# Using the biaxial strain in the (001) plane to reach a target band gap for Ga2AsCl (Pmn2_1)

Here we want to know what biaxial strain in the (001) plane brings the band gap of Ga2AsCl (Pmn2_1) to 0.69 eV, within a tolerance of 0.02 eV. Each step is a calculation with PBEsol using GPAW 26.7.0. You cannot pick any value you like here. Runs are possible at -2, -1, 0, +1 and +2 %, and at no other settings.

Our first try is at 0 %, and it gives 0.83 eV. This value is above the target, and one point alone does not show the direction to move. A second run at +1 % gives 0.70 eV. This result is close enough to the target of 0.69 eV, and the search stops here after two runs.